Picking out one of the films with (110) faces that contain nickel by its work function

Let's find which of 9 films with (110) faces that contain nickel reaches a work function of 4.57 eV, within 0.02 eV. The work function of each candidate comes from r2SCAN in VASP, one at a time. Each candidate's mean nearest-neighbour distance is already known from earlier calculations, and the table shows them.

<table>
<tr><th>candidate</th><th>crystal structure</th><th>film</th><th>mean nearest-neighbour distance (Å)</th></tr>
<tr><td>NiPtSi2(110)</td><td>P4mm</td><td>9.2 Å</td><td>2.34</td></tr>
<tr><td>ZnNi(110)</td><td>P4/mmm</td><td>5.7 Å</td><td>2.44</td></tr>
<tr><td>NbAlNi2(110)</td><td>Heusler</td><td>8.4 Å</td><td>2.47</td></tr>
<tr><td>HfNiSn(110)</td><td>half-Heusler</td><td>6.5 Å</td><td>2.57</td></tr>
<tr><td>BeNi(110)</td><td>CsCl type</td><td>7.3 Å</td><td>2.22</td></tr>
<tr><td>NiPdSi2(110)</td><td>Pmm2</td><td>9.1 Å</td><td>2.34</td></tr>
<tr><td>Al3NiCuPt(110)</td><td>P4mm</td><td>6.3 Å</td><td>2.51</td></tr>
<tr><td>NiRu(110)</td><td>P4/mmm</td><td>9.1 Å</td><td>2.51</td></tr>
<tr><td>NiRu2Si2Ge(110)</td><td>P4/mmm</td><td>6.3 Å</td><td>2.44</td></tr>
</table>

Earlier results for films with (110) faces that contain nickel show that those with a larger mean nearest-neighbour distance mostly have a smaller work function. That gives us a way to choose the next candidate. Let's begin with HfNiSn(110). Its work function is 4.37 eV. We're under the target, so the next candidate should have a smaller mean nearest-neighbour distance. NbAlNi2(110) has 2.47 Å, and it comes out at 4.33 eV. The rule of thumb doesn't hold for NbAlNi2(110): the result got further from the target, so other things matter besides the mean nearest-neighbour distance. We're under the target, so the next candidate should have a smaller mean nearest-neighbour distance. NiPtSi2(110) has 2.34 Å, and it comes out at 4.88 eV. Since that's too high, we look for a larger mean nearest-neighbour distance. For ZnNi(110) the mean nearest-neighbour distance is 2.44 Å, and the result is 4.58 eV. That meets the target of 4.57 eV within the tolerance, so this crystal is the answer. The search took four runs.